## Screening crystals that contain aluminium for a target bulk modulus

There are 13 crystals that contain aluminium to choose from. The aim is a bulk modulus of 68 GPa, within 5 GPa. Candidates are calculated one after the other with PET-OMAD-S in UPET. The formation energy of every candidate is known from earlier calculations. It is shown below.

```
candidate           formation energy (eV/atom)
AlInS2 (C2/c)                          −0.8050
AlPd (CsCl type)                       −0.8939
YAlGaN3 (Cm)                           −1.2211
ScAlInN3 (P-3m1)                       −1.0184
ScTaAl2As2 (F222)                      −0.4605
AlGa2In2As5 (Imm2)                     −0.2734
LuYAl6 (P4/mmm)                        −0.4090
GaAlSb2 (F-43m)                        −0.1191
Al2In6Sb7As (Cm)                       −0.0982
Nb5Al2C3 (R-3m)                        −0.5908
ZnAlGaSe4 (I-4)                        −0.7043
Al3In2As3P2 (R3m)                      −0.3414
Al3InP4 (P-43m)                        −0.4681
```

For crystals that contain aluminium, earlier results link formation energy and bulk modulus. When the formation energy is higher, the bulk modulus is mostly lower. This guides the search. First, Al2In6Sb7As is calculated. Its bulk modulus is 45 GPa. The value is too low. We therefore choose a crystal with a lower formation energy. That crystal is AlGa2In2As5, with −0.2734 eV/atom. It gives 60 GPa. The last two results define a straight line. That line reaches the target at a formation energy of about −0.3668 eV/atom. Of the candidates left, Al3In2As3P2 is nearest (−0.3414 eV/atom). It yields 67 GPa. The result lies within the tolerance. So this is the crystal sought.